The biaxial strain in its plane is sought at which the film height of WMoTe2S2 (single layer) comes to 3.64 Å, within 0.01 Å. The film height is calculated with PBEsol in VASP. Only the settings 0, +1, +2 and +3 % are available for calculation.

First run, at 0 %: 3.71 Å.

Since the first run already sat at an end of the range and came out too high, every remaining candidate lies on one side of it. Next: +1 %. Result: 3.67 Å.

The linear estimate is about +1.7 %, and the nearest setting available is +2 %. It gives 3.64 Å.

The result lies within the tolerance around the target 3.64 Å. The search stops after three runs.